At which biaxial strain in the (010) plane does the density of Ta6NbC7 (Immm) reach 13.689 g/cm³, within 0.040 g/cm³? We answer this with calculations using PET-OMat-S in UPET. We can only run the calculations at the following settings: -2, -1, 0, +1 and +2 %. Values in between are not available.

We start at +1 % and get 13.101 g/cm³.
So far the value is too low. Here some physics helps: stretching a crystal usually lowers its density. Following that, we try 0 % and get 13.309 g/cm³.
With a straight line through the two latest results, we expect the target near −1.8 %. The nearest setting we have is −2 %, and there we get 13.716 g/cm³.
This falls within the tolerance, so the search is finished.